The task is to find the biaxial strain in the (010) plane at which HfTi3O8 (C222) has a density of 5.00 g/cm³, to within 0.01 g/cm³. Each run uses MACE-MPA-0+D3(BJ) in MACE. Runs can only be done at 0, +1.5, +3 and +4.5 %. Nothing in between is available.

A first run at 0 % gives a value of 5.11 g/cm³. We know that stretching a crystal usually lowers its density. With the value so far too high, the next setting to try is +1.5 %. It gives 5.06 g/cm³. Joining the last two results by a straight line gives about +3.3 % for the target. At +3 %, the nearest setting, the result is 5.00 g/cm³. That is close enough to the target of 5.00 g/cm³, so the search stops here after three runs.